**A crystal with the wanted formation energy among crystals of space group Pmn2_1 that contain tellurium**

Goal: find which of 12 crystals of space group Pmn2_1 that contain tellurium has a formation energy of −0.41 eV/atom, within 0.01 eV/atom. Candidates are calculated one at a time with PBE+D3(BJ) in GPAW.

The table lists the volume per atom of each candidate as obtained in earlier calculations.

| candidate | volume per atom (Å³) |
|---|---|
| ScNbTe2Se2 | 25.2 |
| VBiTe4 | 28.6 |
| WMoTe4 | 24.3 |
| TaBiTe4 | 30.5 |
| NbWTe4 | 24.7 |
| WMoTe2Se2 | 22.9 |
| NbBiTe3Se | 28.9 |
| NbBiTe4 | 30.0 |
| NbSbTe4 | 27.3 |
| TiMoTe4 | 24.2 |
| HfMoTe4 | 25.6 |
| BiSbTe4 | 31.4 |

For crystals of space group Pmn2_1 that contain tellurium, earlier results link a larger volume per atom mostly to a higher formation energy. The next candidate is chosen accordingly. The first candidate is NbSbTe4, with a formation energy of −0.14 eV/atom. This is too high, so next is a crystal with a smaller volume per atom: TiMoTe4, with 24.2 Å³. It gives −0.41 eV/atom. This crystal is therefore the one looked for. Search complete after two runs.